At what pressure does the density of GaB2PN2 (P3m1) come to 4.67 g/cm³, within 0.01 g/cm³? Calculations with LDA in VASP provide the answer. Only a fixed set of settings could be run, namely 0, 5, 10 and 15 GPa.

My first calculation was made at 0 GPa and gave 4.38 g/cm³. The last result was too low, and because pressure raises the density, the following run used 10 GPa. It returned 4.58 g/cm³. According to a linear estimate, the target lies at about 14.5 GPa. The run at 15 GPa, as close to this as the settings allow, gave 4.67 g/cm³. Since this value lies within the tolerance, no further runs were needed, and the search took three runs in total.